Searching crystals of two elements for a target density

Among 15 crystals of two elements, the aim is to find one whose density equals 7.2 g/cm³ to within 0.5 g/cm³. Candidates are calculated one after another with PBEsol in GPAW.

The mean atomic mass of each candidate is already known and is listed below.

```
candidate,structure,mean atomic mass (u)
MgS2,R-3m,29
Rh2Sb,antifluorite,109
SiC,Fmmm,20
Au7Pd,Cmmm,186
Ti3Co5,Im-3m,55
IrMo,P-3m1,144
Ge5Sn3,Pm,90
SiGe,P3m1,50
MnS,rock salt,43
Ga7Ge5,Cm,71
CoAg,P4mm,83
WO3,P-42_1m,58
TaCo2,cubic Laves,100
Nb2W5,C2/m,158
FePd3,Cu3Au type,94
```

For crystals of two elements, earlier results indicate that the mean atomic mass and the density mostly rise together: a higher mean atomic mass tends to accompany a higher density. The choice of candidates follows this.

The search starts with FePd3, whose density comes out as 11.1 g/cm³.

Because the result is too high, WO3 is calculated next. Its mean atomic mass of 58 u is lower, and it yields 6.9 g/cm³.

This crystal fulfils the condition, which concludes the search.